**Search for a target transverse speed of sound among crystals of space group R-3m that contain boron**

Among 9 crystals of space group R-3m that contain boron, one with a transverse speed of sound of 3.764 km/s within 0.090 km/s is sought. Candidates are calculated one after another using PET-OMat-S in UPET.

Values of mean nearest-neighbour distance for the candidates, obtained in earlier calculations, are collected in the table below.

| candidate | mean nearest-neighbour distance (Å) |
|---|---|
| Li4GaBSb2 | 2.7089 |
| YPt3B | 2.3300 |
| Ta2Nb2WB5 | 2.2848 |
| TaB2 | 1.9593 |
| Al8Si5B | 2.4408 |
| TaVB2 | 2.1982 |
| Al8Ge5B | 2.4766 |
| Zr2BC | 2.3779 |
| Ca3LiMgB3N6 | 1.7316 |

In earlier work on crystals of space group R-3m that contain boron, crystals with a larger mean nearest-neighbour distance were mostly found to have a lower transverse speed of sound. The search uses this tendency to select candidates.

1. YPt3B is taken first and gives 1.802 km/s.
2. Since the result is too low, TaB2 is chosen next for its smaller mean nearest-neighbour distance (1.9593 Å). Its calculation yields 4.164 km/s.
3. As the result exceeds the target, the next candidate has a larger mean nearest-neighbour distance. This is TaVB2, at 2.1982 Å, which gives 3.893 km/s.
4. A straight line through the last two results places the target at a mean nearest-neighbour distance of about 2.3119 Å. Of the remaining candidates, Ta2Nb2WB5 comes closest (2.2848 Å) and gives 3.808 km/s.

This crystal thus meets the target of 3.764 km/s within the tolerance and ends the search after four runs.